The pressure is varied until the mean nearest-neighbour distance of SnSiO4 (P2_1/c) comes to 1.821 Å, within 0.001 Å. The runs use rigid-ion Morse in LAMMPS 22 Jul 2025. The available settings are 0, 2, 4 and 8 GPa, and no others can be run.

The first setting is 2 GPa, and it gives 1.825 Å. So far the result is too high. It is known that pressure usually brings the atoms closer together. This points to 8 GPa as the next setting, which gives 1.815 Å. A straight line through the last two points crosses the target at about 4.4 GPa. Of the available settings, 4 GPa is nearest. It gives 1.822 Å. This result is close enough to the target, so no further run is needed.